Which of these 13 crystals that contain zinc has a minimum direct gap of 3.414 eV, within 0.100 eV? We calculate the minimum direct gap one candidate at a time with r2SCAN in VASP. Earlier calculations provide the volume per atom for every candidate, listed in the following table.

```
candidate	volume per atom (Å³)
ZnWPb2O6 (Fm-3m)	12.85
Zn3CdSe3S (R3m)	23.32
Zn2GaAgS4 (Pmn2_1)	20.51
MgZnGa4O8 (F-43m)	10.40
MgZnO2 (P4/mmm)	9.52
Zn2CdHg3S6 (P3m1)	23.75
ZnGeO3 (Pnma)	9.31
Mg2ZnCd2Te5 (R3m)	33.27
ZnBeO2 (I-42d)	9.01
ZnCd7Se8 (P3m1)	28.14
Zn2Ge2SbAsP2 (P1)	22.48
Zn3Cd5Se4S4 (Cm)	24.78
MgZnCd2O4 (R3m)	14.02
```

The choice follows a trend seen for crystals that contain zinc. Earlier results show that a larger volume per atom mostly comes with a smaller minimum direct gap.

1. For ZnGeO3, the first candidate, the minimum direct gap is 2.675 eV.
2. Since that is too low, we choose ZnBeO2, with a smaller volume per atom of 9.01 Å³, and obtain 3.357 eV.

That is close enough to 3.414 eV. This crystal is the answer, and the search took two runs.